In this example we had 13 crystals of the Cu3Au type and wanted to find one with a density of 2.348 g/cm³, within 0.400 g/cm³. We calculated the density with MACE-MPA-0 in MACE, one candidate at a time.

We already had the mean atomic mass of all candidates, as shown in the table below.

```
candidate  mean atomic mass (u)
CrAl3                        33
VCo3                         57
NiTc3                        87
Ru3Sb                       106
Li3Ta                        50
LaPb3                       190
AgSb3                       118
CoCu3                        62
Pd3Pt                       129
MgPd3                        86
InPt3                       175
Li3As                        24
NbRh3                       100
```

Our choice was guided by earlier results for crystals of the Cu3Au type. In those, a higher mean atomic mass had mostly come with a higher density.

We started with NiTc3. Its density was 10.832 g/cm³.

Since the value was too high, the next candidate needed a lower mean atomic mass. We took Li3As (24 u), which gave 2.552 g/cm³.

This was the crystal we had been looking for, so the search stopped here.